**Finding the biaxial strain in the (0001) plane that gives AlBN2 (P3m1) a chosen mean nearest-neighbour distance**

For AlBN2 (P3m1), we look for the biaxial strain in the (0001) plane at which the mean nearest-neighbour distance comes to 1.658 Å, within 0.001 Å. Each run is a calculation with PBE in GPAW 26.7.0. Calculations are available only at the following settings: 0, +1.5, +3 and +4.5 %.

A first run at +4.5 % yields 1.673 Å. The value so far is too high. Since stretching a crystal usually moves its atoms apart, the next setting should lie on the side this indicates, so we try +1.5 %. It gives 1.658 Å. That is close enough to 1.658 Å, and the search stops after two runs.